Using SIESTA 5.4.2 with LDA, the formation energy is calculated for one candidate at a time, to find which of 14 crystals that contain cadmium has a value of -0.6379 eV/atom, within 0.0400 eV/atom.

From previous calculations, the volume per atom is known for all of the candidates. These values are collected in the table.

```
candidate,structure,volume per atom (Å³)
CdAuSb,half-Heusler,22.743
CdPbTe2,R-3m,29.548
MgCdHgSe3,P3m1,27.180
CdSe,NiAs type,22.308
Cd3Te2Se,Imm2,31.158
Cd3TeS2,I4/mmm,21.489
AlCd2AgSe4,I-42m,25.584
Cd5Se2S3,R3m,25.389
CdHgSeS,I-4m2,26.432
Zn3CdS4,P3m1,19.759
Mg2CdHg2Te5,I-4m2,33.630
ZnCdSe2O6,P2_1/c,11.674
BeCd2HgTe4,Pmm2,30.002
Mg2ZnCdO4,R-3m,10.008
```

Earlier results for crystals that contain cadmium show that those with a larger volume per atom mostly also have a higher formation energy. This was used to guide the choice of candidates.

1. The search starts with ZnCdSe2O6, which gives -1.2686 eV/atom.
2. The result lies below the target, so Zn3CdS4 is tried next, as its volume per atom is larger (19.759 Å³). It gives -0.8993 eV/atom.
3. A linear estimate points to a volume per atom of about 25.482 Å³. Among the remaining crystals, Cd5Se2S3 is closest (25.389 Å³). For it, -0.6247 eV/atom is found.

This result is close enough to the target of -0.6379 eV/atom, so the search ends with this crystal after three runs.